**Picking a crystal by its band gap among crystals that contain phosphorus**

We search 12 crystals that contain phosphorus for a band gap of 1.5 eV, within 0.1 eV, calculating one candidate after another with optB88-vdW in VASP. The crystal structures were relaxed beforehand with r2SCAN, a different method from the one used here. Listed below is the known mean atomic mass for each of the candidates.

| candidate | mean atomic mass (u) |
|---|---|
| ZnSnP2 (I-42d) | 61.5 |
| Zn3AsP (Cmme) | 60.4 |
| Zn3P2 (Pn-3m) | 51.6 |
| CuAg2PS4 (I-4) | 54.8 |
| Ga5As3P2 (R3m) | 63.5 |
| LaIrP (I4_1md) | 120.7 |
| Zn2Sn2SbP3 (C2) | 72.9 |
| GaIn2AsP2 (Cm) | 72.7 |
| Na2CuPS4 (I-4) | 33.6 |
| Al4In2Sb4AsP (Cm) | 77.5 |
| Al2CuPSe2 (I-4m2) | 51.1 |
| Ga2In3As3P2 (R3m) | 77.1 |

Among crystals that contain phosphorus, a higher mean atomic mass has mostly gone with a smaller band gap in earlier results. That guides which candidate we try. The first candidate is Al4In2Sb4AsP, and its band gap comes out as 0.0 eV. That is too low, so the next pick has a lower mean atomic mass: Na2CuPS4, at 33.6 u. It gives 2.1 eV. A linear estimate through the last two points suggests a mean atomic mass near 46.1 u. Al2CuPSe2, with 51.1 u, is the nearest candidate left, and it gives 1.1 eV. Look at the interval first. The rule and the results put the wanted mean atomic mass between 33.6 u and 51.1 u. Then look at what is still untried: none of it lands in that interval. That leaves Al2CuPSe2 as the closest result, at 1.1 eV, after three runs.